The question: which of 9 crystals of space group Pmm2 that contain sulfur has a volume per atom of 20.196 Å³, within 0.300 Å³? The volume per atom is calculated with r2SCAN in GPAW 26.7.0, for one candidate at a time. The table below gives the known mean atomic mass of each candidate.

```
candidate,mean atomic mass (u)
GaCuSeS,61
Mg2Cd2Te2SeS,80
HgPbSeS,130
CdPbSeS,108
SnPb3Se2S2,120
ZnCdSeS,72
MgSnSeS,64
CdHgTeS,118
ZnPbSeS,96
```

In crystals of space group Pmm2 that contain sulfur, mean atomic mass and volume per atom mostly move together. Those with a higher mean atomic mass tend to have a larger volume per atom. We choose with this in mind.

We begin with SnPb3Se2S2. It gives 27.801 Å³. The result is above the target. We move to Mg2Cd2Te2SeS, with a lower mean atomic mass of 80 u. Its result is 29.741 Å³. The result for Mg2Cd2Te2SeS moved away from the target, against the rule of thumb. So the mean atomic mass is not all that counts. We carry on. A lower mean atomic mass should bring the value down. So we try GaCuSeS, at 61 u. The result is 20.279 Å³. The search ends here. This crystal is the one.